### AlFeO3 (R32): reaching a target mean nearest-neighbour distance by varying the pressure

Our aim is a mean nearest-neighbour distance of 1.879 Å for AlFeO3 (R32), within 0.001 Å, by choosing the pressure. We find the right setting through PBEsol calculations done with VASP 6.6.1. Keep in mind that runs are possible at 0, 2, 4 and 6 GPa and at no other settings.

At 0 GPa, the first calculation yields 1.884 Å. The result is too high. Physics helps with the next choice here: pressure usually brings the atoms closer together. Following this, we move to 2 GPa, which gives 1.879 Å. That lies close enough to the target of 1.879 Å, and the search is complete after two runs.